Matching a chosen effective electron mass within crystals of three elements

Aim: find among 16 crystals of three elements one whose effective electron mass is 0.18 mₑ, within 0.04 mₑ. Candidates are run one by one with PBE in GPAW 26.7.0. Before these calculations, all structures were relaxed with PBEsol. The minimum direct gap of each candidate is known from earlier calculations:

```
candidate          minimum direct gap (eV)
Ge2N2O (Imm2)                        3.160
Mg3HgSe4 (Pm)                        1.316
AlGa3S6 (R3)                         1.305
ZrGeO4 (Pmn2_1)                      1.827
Cu4NCl (P-43m)                       0.984
Li5AgCl6 (P-3m1)                     3.507
ScInN2 (Cm)                          1.507
SiSnC2 (P3m1)                        1.975
ScInO3 (P6_3/mmc)                    2.444
Li8SnO6 (P6_3cm)                     2.427
Ga3In5Se8 (C2)                       0.671
Hf2Se3S (C2)                         1.994
CaY2Se4 (spinel)                     2.130
LiBiF6 (R-3)                         2.795
ZnTeO4 (F-43m)                       1.730
MgBe3O4 (Pm)                         5.610
```

Previous results suggest that, for crystals of three elements, the effective electron mass is mostly larger where the minimum direct gap is larger. Candidates are picked with this in mind.

The calculation for AlGa3S6, the first candidate, gives 0.12 mₑ. The value falls short, so we pick ScInN2, with a larger minimum direct gap of 1.507 eV. Result: 0.19 mₑ. This is the crystal we were looking for, so the search stops here.